Biaxial strain in the (001) plane as a handle on the volume per atom of Zn2Si (antifluorite)

We look for the biaxial strain in the (001) plane at which Zn2Si (antifluorite) has a volume per atom of 16.40 Å³, within 0.03 Å³, using r2SCAN in GPAW 26.7.0. Keep in mind that runs can be done only at -2, -1, 0, +1 and +2 %.

The search begins with a run at 0 %, which gives 16.52 Å³. So far the result is too high, and stretching a crystal usually gives it more volume. That points to −2 % as the next setting. It gives 16.25 Å³. A linear estimate from the last two runs puts the target near −0.9 %. We run at −1 %, the closest setting available, and get 16.42 Å³. That is within the tolerance, which ends the search after three runs.